Calculations with LDA in CP2K were used to locate the share of Te replaced by Se at which the longitudinal speed of sound of CaTe (rock salt) came to 5.019 km/s, within 0.060 km/s. Only the settings 0, 25, 50, 75 and 100 % were available for the calculations.

We started at 75 % and obtained 4.902 km/s.

The result fell short of the target. Since one run could not indicate the direction, a further run followed at 100 %, which gave 5.197 km/s. Between 75 % and 100 %, two adjacent settings, the result crossed the target of 5.019 km/s without either value falling within the tolerance. The nearest result, 4.902 km/s, was obtained with 75 %. By linear interpolation, the target corresponded to about 85 %.